We look for the strain along [001] under uniaxial stress that brings the minimum direct gap of TaNO (P2_1/c) to 3.88 eV, allowing a deviation of 0.02 eV. Each run uses PBE0@PBE in GPAW 26.7.0. The geometry of each crystal was taken from a previous relaxation with PBE. Only the settings -3.6, -2.4, -1.2 and 0 % are available for the runs, so the answer has to be one of these.

At 0 %, the first calculation gives 4.19 eV. Next comes −1.2 %, which gives 4.11 eV. It is chosen because the first run, made at the extreme setting, gave a value that was too high, so only settings on the opposite side are left to try.

The linear estimate from the last two runs is about −4.7 %. The closest setting we can use is −3.6 %, and there the result is 3.88 eV. This is within the tolerance of the target, so the search ends here.